### A crystal with a chosen shear modulus among crystals of two elements

Among 10 crystals of two elements, we look for one with a shear modulus of 64.12 GPa, within 1.00 GPa. Each candidate is calculated in turn with SevenNet-l3i5 in SevenNet. The candidates and their mean nearest-neighbour distances, as found in earlier calculations, are these:

| candidate | structure | mean nearest-neighbour distance (Å) |
|---|---|---|
| AuPt | P4/mmm | 2.852 |
| GaNi3 | Cu3Au type | 2.529 |
| TaW | Cmmm | 2.790 |
| Co4Pd | Cmcm | 2.414 |
| Co7W | P4/mmm | 2.514 |
| Mn5B2 | C2/c | 2.076 |
| Ag8Sn | I4/mmm | 2.928 |
| MnPt | P4/mmm | 2.722 |
| ThN | rock salt | 2.588 |
| Cu3Pd | Cu3Au type | 2.628 |

Previous work on crystals of two elements shows that their mean nearest-neighbour distances and shear moduli mostly move in opposite directions, which guides the selection.

First comes Co7W, whose shear modulus is 94.56 GPa. The last value is too high. A larger mean nearest-neighbour distance points to AuPt, at 2.852 Å, which gives 39.65 GPa. A straight line through the last two results puts the target at a mean nearest-neighbour distance of about 2.701 Å. Of the remaining candidates, MnPt comes nearest, with 2.722 Å, and it gives 49.99 GPa. Based on a straight line through the last two values, the target lies at a mean nearest-neighbour distance of approximately 2.544 Å. The closest candidate not yet calculated is GaNi3, at 2.529 Å, and its result is 67.57 GPa. The last two results, joined by a straight line, reach the target at a mean nearest-neighbour distance of about 2.567 Å. Next comes ThN, the closest left at 2.588 Å, which gives 63.62 GPa. Its value matches the target of 64.12 GPa within the tolerance, so this is the crystal the search looked for.